In this example, the biaxial strain in the (0001) plane is sought at which the strain normal to the plane of AlGaIn2Sb4 (P3m1) reaches 1.285 %, within 0.100 %. The question is answered by calculations with PBEsol in the unnamed code. Runs are restricted to a fixed set of settings, namely -2.4, -1.2, +1.2 and +2.4 %.

First, the calculation is run at +1.2 %, giving -0.647 %. The result obtained so far is too low. This can be corrected by using the fact that a crystal that is stretched in a plane usually gets thinner across it. On that basis -1.2 % is chosen, giving 0.627 %. If a straight line is drawn through the last two results, the target is reached at about -2.4 %. The run is made at the nearest available setting, -2.4 %, and gives 1.292 %. The target is therefore met within the tolerance, and the search ends here after three runs.